To find the pressure for which the density of Sn3Te2Se (I4/mmm) equals 6.918 g/cm³ within 0.020 g/cm³, we run a series of PBEsol calculations in VASP. The choice is restricted to the settings 0, 1, 2, 3 and 4 GPa, since runs are possible at these values only.

The search begins at 0 GPa, with a result of 6.465 g/cm³. So far the value is too low. Since pressure raises the density, the next run moves to the side that this points to, with 2 GPa, and gives 6.707 g/cm³. From a linear estimate based on the last two runs, the target lies at about 3.7 GPa. Running at 4 GPa, the nearest available setting, yields 6.928 g/cm³. With the result inside the tolerance around the target of 6.918 g/cm³, the search is complete.